The maximum atomic spin moment of Ba2LaFe3O9 (P-3m1) as a function of pressure: locating a target value

Using LDA in Quantum ESPRESSO 7.5, we search for the pressure at which the maximum atomic spin moment of Ba2LaFe3O9 (P-3m1) equals 2.501 μB, give or take 0.005 μB. Calculations are available only at 0, 2.5, 5 and 10 GPa, so the answer has to be one of these settings.

The first run, at 2.5 GPa, gives 2.491 μB. We are below the target, but one result is not enough to fix the direction. A run at 0 GPa gives 2.518 μB. Here the search finds no suitable setting. 2.501 μB falls between the results of 0 GPa and 2.5 GPa, two neighbouring settings, and both lie outside the tolerance. The closest result is that of 2.5 GPa, namely 2.491 μB, and a linear interpolation suggests 1.6 GPa.